Goal: find the share of Ru replaced by Al at which the volume per atom of ScRu (CsCl type) reaches 17.148 Å³, within 0.100 Å³. We run PBEsol calculations in Quantum ESPRESSO. The setup allows runs at 0, 25, 50, 75 and 100 % and at no other settings.

At 0 % the calculation returns 15.852 Å³. The value from the first run, at an end of the range, is too low. The search therefore continues on the remaining side with 25 %, and the result is 16.486 Å³. A straight line through the last two runs reaches the target at about 51 %. The nearest available setting is 50 %, and it gives 17.181 Å³. The value is close enough to 17.148 Å³, so the search closes after three runs.